Calculations with PBE in CP2K locate the share of Si replaced by Ge at which the transverse speed of sound of Si (diamond) comes to 3.24 km/s, accepting a deviation of 0.08 km/s. We compute this quantity only at 0, 37.5, 62.5, 75 and 100 %.

The search begins at 62.5 %, which yields 3.63 km/s.

A second run at 100 % gives 2.98 km/s. It is needed because the first value is too high and one run does not show which way to move.

A linear estimate from the last two runs puts the target near 85 %, so we run at 75 %, the closest available setting, and obtain 3.39 km/s.

The results for 75 % and 100 % enclose the target of 3.24 km/s, but the available settings do not allow a closer approach. The nearest result comes from 75 % and equals 3.39 km/s. Linear interpolation gives an estimate of about 84 % for the target.

The runs appear below in the sequence in which we performed them.

| share replaced (%) | transverse speed of sound (km/s) |
|---|---|
| 62.5 | 3.63 |
| 100 | 2.98 |
| 75 | 3.39 |